The in-plane stress of Mn2Pd5Pt (P4/mmm) should come to 4.165 GPa, within 0.500 GPa. I searched for the biaxial strain in the (110) plane that does this, using PBEsol in VASP. We can only run it at -1.6, -0.8, +0.8 and +1.6 %.

At +1.6 %, the result was 5.065 GPa. We are too high at this point. It is known that more stretching needs more tensile stress. That points to -0.8 %, which gives -2.681 GPa. The runs at -0.8 % and +1.6 % bracket the target. Next was +0.8 %, in between. That gave 2.586 GPa. The search ends without a match. The target of 4.165 GPa lies between the results for +0.8 % and +1.6 %, which are neighbouring settings. Both miss the tolerance. +1.6 % comes closest, with 5.065 GPa. A line between the two points gives about +1.31 %.